The aim is the pressure that brings the mean nearest-neighbour distance of Ga4InP5 (R3m) to 2.366 Å, within 0.001 Å. Calculations with SCAN in VASP 6.6.1 answer this. The accessible settings are limited to 0, 0.5, 1 and 1.5 GPa.

A first run at 1.5 GPa gives 2.357 Å. As pressure usually brings the atoms closer together and the result so far is too low, the search moves to 1 GPa, giving 2.361 Å. A straight line through the last two runs reaches the target at about 0.38 GPa. The nearest available setting, 0.5 GPa, gives 2.366 Å. This lies within tolerance, so the search stops after three runs.